Searching among crystals of space group P3m1 for a given bulk modulus

Among 12 crystals of space group P3m1, one is sought whose bulk modulus equals 74.46 GPa to within 6.00 GPa. Candidates are calculated one by one with MACE-MPA-0 in MACE.

Earlier calculations provide the following mean nearest-neighbour distance for the candidates.

```
candidate    mean nearest-neighbour distance (Å)
Hg6SeS5                                   2.6082
Mg2Zn3CdSe6                               2.5338
Zn5CuO6                                   1.9926
FeMoBiP                                   2.4636
TaSi2C3                                   1.9513
AlInP2                                    2.4303
ZrHfTiSe6                                 2.6751
AlGa2InSb4                                2.7039
Si4GeC5                                   1.9090
EuZn2AsP                                  2.6058
Si6GePb2C7                                2.0118
Ta2Mo2CN3                                 2.1984
```

Among crystals of space group P3m1, a larger mean nearest-neighbour distance has mostly gone with a lower bulk modulus in earlier results. The choice of candidates follows this. Hg6SeS5 is calculated first and gives a bulk modulus of 46.23 GPa. The value lies below the target. Next comes Mg2Zn3CdSe6, which has a smaller mean nearest-neighbour distance, namely 2.5338 Å, and gives 49.34 GPa. A straight line through the last two results puts the target at a mean nearest-neighbour distance of about 1.9329 Å. Of the remaining candidates, TaSi2C3 is nearest, with 1.9513 Å. It gives 180.49 GPa. A straight line through the two most recent points reaches the target at a mean nearest-neighbour distance of roughly 2.4222 Å. The nearest candidate left is AlInP2, at 2.4303 Å, and its result is 78.42 GPa. The target was 74.46 GPa. This crystal meets it within the tolerance, so the search stops here.